Among 11 bismuth-doped crystals, one with a change in volume per atom of 4.00 % is sought, within 0.10 %. The candidates are calculated one by one with r2SCAN in the unnamed code. For reference, the table gives the distance to the site's neighbours of all candidates. The numbers are from earlier calculations.

| candidate | crystal structure | defect | mean distance to neighbours (Å) |
|---|---|---|---|
| ZnCuAgSnTe4 | I-4 | Bi-doped, cell of 32 atoms | 2.985 |
| SiO2 | P3_221 | Bi-doped, cell of 27 atoms | 2.090 |
| MgRhF6 | R-3 | Bi-doped, cell of 32 atoms | 2.121 |
| CrReO4 | P-43m | Bi-doped, cell of 48 atoms | 2.414 |
| W2Mo3Si3 | Ibam | Bi-doped, cell of 32 atoms | 2.716 |
| InCuTe2 | I-42d | Bi-doped, cell of 32 atoms | 2.757 |
| Si9Sn5 | R3m | Bi-doped, cell of 42 atoms | 2.759 |
| SiS2 | I-42d | Bi-doped, cell of 48 atoms | 2.586 |
| MnS | I-4m2 | Bi-doped, cell of 32 atoms | 2.749 |
| CaWO4 | I4_1/a | Bi-doped, cell of 48 atoms | 2.451 |
| ZnS | zinc blende | Bi-doped, cell of 32 atoms | 2.601 |

Candidates are chosen with one trend in mind. In earlier results for bismuth-doped crystals, those with a larger distance to the site's neighbours mostly show a smaller change in volume per atom.

1. Candidate one is Bi-doped SiO2. Its calculated change in volume per atom is 7.95 %.
2. This is too high. So a crystal with a larger distance to the site's neighbours is next: Bi-doped SiS2, with 2.586 Å. It gives 2.98 %.
3. By a straight line through the last two results, the target lies near a distance to the site's neighbours of 2.484 Å. The next candidate is Bi-doped CaWO4, with 2.451 Å. It gives 0.58 %.
4. This goes against the rule of thumb. Bi-doped CaWO4 moved the result away from the target. Factors other than the distance to the site's neighbours play a part. Since the value is too low, the search moves to a smaller distance to the site's neighbours: Bi-doped MgRhF6 (2.121 Å), giving 3.99 %.

This matches the target of 4.00 % within the tolerance. The search ends with this crystal.